At which biaxial strain in the (0001) plane does the maximum zone-centre phonon frequency without LO shift of Al (P6_3/mmc) reach 311.83 cm⁻¹, within 0.70 cm⁻¹? We answer this with EAM calculations in LAMMPS. Only 0, +1, +2 and +3 % can be chosen as settings for a run.

We begin with +3 %, which gives 316.77 cm⁻¹. With the first run at one end of the range giving too high a value, the search can only continue toward the other end. The next step is +2 %, which yields 315.07 cm⁻¹. A linear estimate from the last two runs puts the target near +0.1 %. We run at 0 %, the closest available setting, and get 302.68 cm⁻¹. The target is bracketed by 0 % and +2 %. A run at +1 %, between the two, gives 311.77 cm⁻¹. This matches the target of 311.83 cm⁻¹ within the tolerance, so the search stops after four runs.